Using PBE in GPAW, we calculate the minimum direct gap of 15 crystals of space group Pm one by one until a value of 5.6 eV, within 0.1 eV, is found. The calculations start from structures previously relaxed with PBEsol. The mean atomic mass of each candidate is already known and is listed below.

```
candidate	mean atomic mass (u)
LiNbAlSbO6	34
HfTi2GeO8	40
Si3Ge5	56
CdPbTe2O6	67
MgBe3O4	14
ZrSi2GeO8	29
Cd3HgSe4	107
Pb6Te2Se3S	147
Ge5SnTe6	104
Zn3CdSe4	78
MgSc2In2CdO8	42
ZrZnAl2N4	33
HfGe2N4	54
YAlGa2P4	47
CdCu4HgSi2Se8	78
```

Earlier results for crystals of space group Pm show that those with a higher mean atomic mass mostly have a smaller minimum direct gap. This guides the choice of candidates.

The calculation begins with HfTi2GeO8 and yields 3.5 eV. Being below the target, the result calls for a lower mean atomic mass. The next candidate, MgBe3O4 at 14 u, gives 5.6 eV. This crystal is therefore the one sought, found after two runs.